Calculations with G0W0@PBE, done in VASP 6.6.1, are used to find the biaxial strain in the (001) plane at which the band gap of TiO2 (I4_1/amd) comes to 3.74 eV, within a tolerance of 0.02 eV. These calculations start from structures that had already been relaxed with PBEsol. For reference, the available settings are -3, -2, -1 and 0 %, and no others.

The first run, at −3 %, gives 4.02 eV. A value above the target at the outermost setting leaves settings on one side only. The next, −2 %, yields 3.87 eV. A linear estimate from the last two runs puts the target near −1.1 %. The closest setting that can be used is −1 %, and it gives 3.73 eV. With this, the target of 3.74 eV is reached within the tolerance, and no further runs are needed.